Searching among films that contain selenium for a crystal with a chosen electron affinity

The aim is to find which of 12 films that contain selenium has an electron affinity of 3.69 eV, within 0.06 eV, calculating one candidate at a time with PBE+D4 in VASP 6.6.1. The crystal structures used here had been relaxed beforehand with PBEsol. From earlier calculations, band gap is already known for each candidate:

```
candidate,crystal structure,film,band gap (eV)
Ga2Se3(0001),P6_122,16.0 Å,0.979
Hg2TeSe(110),Pmc2_1,7.7 Å,0.639
Mg5Zn10Te9Se6(100),–,"11 Å, Se at the surface",1.611
Bi2SeO2(101),I4/mmm,11.1 Å,1.372
Cd2SeS(11-20),R3m,8.4 Å,1.587
BiSeCl(001),Pnma,11.2 Å,1.710
CdSe(110),zinc blende,12.9 Å,1.203
K3Ca3Se2C3O7F3(11-20),–,"8 Å, Se at the surface",2.797
BiSb3Te5Se(010),Cm,4.3 Å,1.248
ZnSe(110),zinc blende,8.0 Å,1.967
ZnHgSe2(10-10),P6_3mc,10.8 Å,0.557
MgCdSeS(11-20),R3m,4.2 Å,2.636
```

Guiding the choice is a rule from earlier results for films that contain selenium: as band gap rises, electron affinity mostly falls.

The first candidate is BiSeCl(001), with an electron affinity of 4.21 eV. Too high. Next is ZnSe(110), whose band gap of 1.967 eV is larger, with a result of 3.70 eV. The search is complete after two runs, since this crystal meets the target.